Objective: find the strain along [010] under uniaxial stress at which the density of WTeS (Pm) reaches 8.97 g/cm³ within 0.01 g/cm³. Each run is a PBE+D3(BJ) calculation in VASP 6.6.1. Runs are available only at the following settings: -3, -2, -1 and 0 %.

The first run is made at 0 % and gives 8.91 g/cm³.

Because stretching a crystal usually lowers its density, and the value obtained so far is too low, the search moves to -2 %. This run gives 8.97 g/cm³.

The result agrees with the target of 8.97 g/cm³ within the tolerance. The search is complete after two runs.